### Progress on matching a set minimum optical phonon frequency among crystals of space group Cm

We have been working through 14 crystals of space group Cm to find one with a minimum optical phonon frequency of 157.55 cm⁻¹, within 4.00 cm⁻¹, by calculating the minimum optical phonon frequency of each candidate in turn with PET-OMat-S in UPET. The bulk modulus of each candidate is known from earlier calculations and is listed in the table below.

| candidate | bulk modulus (GPa) |
|---|---|
| BiSb3Te4Se2 | 12.5 |
| MgNbVO6 | 91.4 |
| ZnCdCo2O4 | 116.2 |
| GaB4P5 | 128.3 |
| InB4P5 | 123.4 |
| AlB5P2N4 | 111.7 |
| Ta5NbN6 | 307.5 |
| TiSnSe2S2 | 34.2 |
| Ti2Pt2SeS7 | 48.0 |
| Al2GaIn3N6 | 143.8 |
| Al4Ga4AsN7 | 148.0 |
| Mg3Cd3SeS5 | 51.9 |
| Ta2WMo2 | 233.8 |
| Ga5SbAs4 | 55.2 |

Earlier results for crystals of space group Cm show that those with a higher bulk modulus mostly also have a higher minimum optical phonon frequency, and this was used to guide the choice of candidates.

For Ti2Pt2SeS7, the first candidate, the minimum optical phonon frequency turned out to be 79.92 cm⁻¹.

The result was too low. We therefore chose a candidate with a higher bulk modulus, Ta2WMo2 with 233.8 GPa, and obtained 119.67 cm⁻¹.

As that fell short of the target, Ta5NbN6 followed, a crystal with a higher bulk modulus (307.5 GPa), and it gave 155.22 cm⁻¹.

With this result the sought crystal had been found, and no further candidates were examined.